Screening of films that contain gallium for a set ionisation energy

Here, 8 films that contain gallium are candidates, and the task is to find one whose ionisation energy is 5.18 eV, within 0.05 eV. Ionisation energy is calculated for each in turn with rev-vdW-DF2 in VASP. Relaxation of the structures had been done with PBEsol in advance. Earlier calculations give the band gap for each candidate, as listed below.

| candidate | crystal structure | film | band gap (eV) |
|---|---|---|---|
| Ga2O3(0001) | R-3c | 11.2 Å | 2.8 |
| GaP(110) | – | 10 Å, P at the surface | 0.9 |
| Sc2GaN3(10-10) | P-3m1 | 5.4 Å | 1.9 |
| AlGa2As3(100) | Imm2 | 10.1 Å | 0.7 |
| Y2ScGaN4(010) | Cm | 8.1 Å | 0.6 |
| GaAlN2(11-20) | P3m1 | 9.4 Å | 2.3 |
| LuGaO3(001) | C2/m | 17.9 Å | 1.7 |
| GaAs(110) | zinc blende | 4.0 Å | 1.4 |

For films that contain gallium, earlier results indicate that the ionisation energy is mostly higher where the band gap is larger, which informs the choice of candidate.

For the first candidate, GaP(110), the result is 5.47 eV. AlGa2As3(100) follows, as its band gap of 0.7 eV is smaller and the last result was too high. The result is 5.21 eV. This is within the tolerance of the target, so this crystal is the one sought.